## Finding the biaxial strain in the (0001) plane at which Au5Pd3Sn8 (P-3m1) attains a chosen in-plane stress

At what biaxial strain in the (0001) plane does Au5Pd3Sn8 (P-3m1) reach an in-plane stress of 1.072 GPa, within 0.200 GPa? I addressed this with a series of PET-MAD-S 1.6 calculations in UPET. Calculations can be carried out only at the following settings: -1.5, -0.75, +0.75 and +1.5 %.

The first run, at -1.5 %, gave -1.940 GPa.
Given that more stretching needs more tensile stress, and that the value so far was too low, the appropriate next setting was -0.75 %. At this setting I found -1.060 GPa.
The last two runs, joined by a straight line, point to about +1.07 %. At +0.75 %, the closest available setting, I obtained 1.109 GPa.
With this value inside the tolerance, I stopped the search after three runs in total.